Which of the crystals that contain magnesium has the band gap we want

Which of 11 crystals that contain magnesium has a band gap of 1.7 eV, within 0.1 eV? To find out, we run SCAN calculations in GPAW, one candidate per run. Before any of these calculations, the crystal structures had been relaxed with PBEsol, which is another method.

Already known for each candidate is its mean atomic mass, shown below.

\begin{tabular}{lrr}
\hline
candidate & structure & mean atomic mass (u) \\
\hline
Mg2ZnCdTe4 & Pm & 92.1 \\
MgH2 & rutile & 8.8 \\
MgZnO2 & P3m1 & 30.4 \\
MgZn2SeS2 & P3m1 & 49.7 \\
Mg2ZnCdSe4 & Pm & 67.8 \\
MgS3 & P-42\_1m & 30.1 \\
MgZnTe2 & P3m1 & 86.2 \\
Mg3ZnS4 & Pm-3m & 33.3 \\
Mg3ZnSe4 & P-6m2 & 56.8 \\
Mg2ZnCdS4 & Pm & 44.3 \\
MgTiO3 & R-3 & 24.0 \\
\hline
\end{tabular}

Here is what guides the choice: among crystals that contain magnesium, a higher mean atomic mass mostly goes with a smaller band gap, going by earlier results.

The search opens with MgTiO3, with a band gap of 4.1 eV. The value is too high. A crystal with a higher mean atomic mass is taken next, MgZnTe2 (86.2 u), and gives 1.7 eV. This is the crystal that meets 1.7 eV, and we stop.